At which share of S replaced by Se does YS (rock salt) have a shear modulus of 43.69 GPa, within 0.60 GPa? To be answered by PBEsol calculations in Quantum ESPRESSO. Runs are available only at 0, 25, 50, 75 and 100 %.

At 50 %: 40.45 GPa.

Value too low. Probe at 75 % to find the direction: 37.48 GPa.

From a linear fit to the last two runs, target near 23 %. Closest setting 25 % gives 43.73 GPa.

This is within the tolerance around the target of 43.69 GPa, so the search ends here after three runs.